In this exercise we ask at which pressure the band gap of BaSrHf2O6 (P4/mmm) reaches 4.31 eV, within 0.01 eV. We answer the question with r2SCAN calculations in GPAW. The set of possible settings is fixed: runs can be made at 0, 3, 6 and 9 GPa, but not at any other value.

Our first run is at 0 GPa, and it comes out at 4.24 eV. Run one took an extreme setting and fell short. Settings on one side are all that is left. Trying 3 GPa gives 4.28 eV.

Fitting a straight line through the last two runs, we expect the target at about 5.2 GPa, so the next run is at 6 GPa, the nearest possible setting. It gives 4.31 eV. That is close enough to the target of 4.31 eV, and the search stops after three runs.